**Screening of crystals of space group R3m for a target minimum direct gap**

The minimum direct gap of 8 crystals of space group R3m is computed candidate by candidate at the PBEsol+D3(BJ) level in Quantum ESPRESSO 7.5 until a value of 1.056 eV within 0.070 eV is obtained. The crystal structures were not relaxed in these calculations but taken from a prior relaxation with PBE. The table below lists the previously known mean atomic mass of each candidate.

<table>
<tr><th>candidate</th><th>mean atomic mass (u)</th></tr>
<tr><td>Cd2SeS</td><td>83.96</td></tr>
<tr><td>MgZn3O4</td><td>35.56</td></tr>
<tr><td>InGaZnO4</td><td>44.85</td></tr>
<tr><td>ZnS</td><td>48.72</td></tr>
<tr><td>Al5AsP4</td><td>33.37</td></tr>
<tr><td>GaInCdO4</td><td>51.56</td></tr>
<tr><td>ZnCdSeS</td><td>72.21</td></tr>
<tr><td>MgAlInO4</td><td>32.87</td></tr>
</table>

For crystals of space group R3m, it is known from earlier results that the minimum direct gap is mostly smaller where the mean atomic mass is higher. This relation is applied when candidates are chosen. The search begins with Al5AsP4, for which a minimum direct gap of 2.188 eV is calculated. A higher mean atomic mass is sought next because the value is too high, and GaInCdO4, with a mean atomic mass of 51.56 u, gives 0.538 eV. Taking a straight line through the preceding two results, a mean atomic mass near 45.85 u is predicted. Among the remaining crystals, InGaZnO4 (44.85 u) is nearest and yields 1.044 eV. The target of 1.056 eV is thus met by this crystal, and no further candidates were examined.